The question addressed here is at which strain along [111] under uniaxial stress the transverse strain of Si3N4 (I-43d) comes to -0.44 % within 0.04 %. Calculations with PBE in VASP 6.6.1 provide the answer. Runs can be carried out at -2.4, -1.2, +1.2 and +2.4 %, and at no other setting.

The search begins at -1.2 %, where the result is 0.21 %. Physical reasoning fixes the next step. The present value is too high, and a crystal that is stretched in one direction usually shrinks across it, so the search continues with +1.2 %, giving -0.21 %. A linear estimate from the last two results places the target near +2.5 %. The closest setting available, +2.4 %, yields -0.41 %. The target of -0.44 % is thereby met within the tolerance, and the search ends after three runs.